Using r2SCAN in VASP 6.6.1, we look for the pressure that brings the lattice parameter b of CuIrWMo (Pmm2) to 4.329 Å, within 0.004 Å. The runs can only be made at the following settings: 0, 5, 10 and 20 GPa.

At 0 GPa, the first run gives a value of 4.373 Å.

At this point the value is too high. It is known that pressure usually shortens the lattice parameters, so the search moves to 5 GPa. The result there is 4.351 Å.

From the last two runs, a linear estimate gives about 10.0 GPa. The run at 10 GPa, the nearest setting available, yields 4.331 Å.

With this result close enough to 4.329 Å, the search ends after three runs.